Search over share of N replaced by P for a target distance to the site's neighbours in Ge2N2O (Cmc2_1)

We search for the share of N replaced by P at which the distance to the site's neighbours of Ge2N2O (Cmc2_1) reaches 2.233 Å within 0.002 Å, using HSE06 calculations in the unnamed code. The available settings are limited to 0, 4.17, 6.25 and 12.5 %.

Our starting point is 12.5 %, with a result of 2.242 Å.

The result at the extreme setting exceeds the target, which leaves settings on a single side. Of these, 6.25 % is the next to run, and it returns 2.240 Å.

The value moves toward the target but does not reach it. We go further, to 4.17 %, and obtain 2.234 Å.

This value is within the tolerance, which ends the search.